The question here is at which biaxial strain in the (0001) plane the band gap of BN (P6_3/mmc) reaches 3.646 eV, within 0.008 eV. We answer it with rVV10 calculations in VASP 6.6.1. The set of settings that can be run is fixed to -1, -0.5, 0, +0.5 and +1 %.

At 0 %, the first calculation comes out at 3.560 eV. We are below the target, but one run does not give us a slope. At +0.5 %, the next run gives 3.518 eV. A linear estimate from the last two runs suggests -1.02 %. The nearest setting on offer is -1 %, and it gives 3.643 eV. This meets the target within the tolerance. The search took three runs in total.

The table below lists every run described above, in the order they were carried out.

| strain (%) | band gap (eV) |
|---|---|
| 0 | 3.560 |
| 0.5 | 3.518 |
| -1 | 3.643 |